Which share of Cs replaced by K puts the mean nearest-neighbour distance of Cs2LiLaCl6 (Fm-3m) at 2.831 Å, within 0.004 Å? Calculations with PBE in VASP settle it. Runs are only available at 0, 25, 50, 75 and 100 %.

First run at 50 %, result 2.859 Å. Too high, but one run can't show which way to move. A second run at 0 %: 2.893 Å.

Drawing a straight line through the last two results gives about 91 %. At 100 %, the closest setting, the result is 2.822 Å. 50 % and 100 % bracket the target, so 75 % is next. It gives 2.833 Å. This is within the tolerance, and the search is done.